For WMoS4 (P-6m2), we want the biaxial strain in the (0001) plane that gives a band gap of 0.862 eV within 0.020 eV. Calculations with r2SCAN+rVV10 in VASP 6.6.1 settle this. We can run the calculations at 0, +0.75, +1.5 and +2.25 %, and at no other settings.

The first run, at 0 %, gives 1.022 eV. An extreme setting was used first, and the result was too high. The remaining candidates all lie on one side of it. Next is +1.5 %, with a result of 0.706 eV.

A linear estimate from the last two runs puts the target near +0.76 %. We run at +0.75 %, the closest setting available, and get 0.860 eV. This result is close enough to 0.862 eV, so we stop here.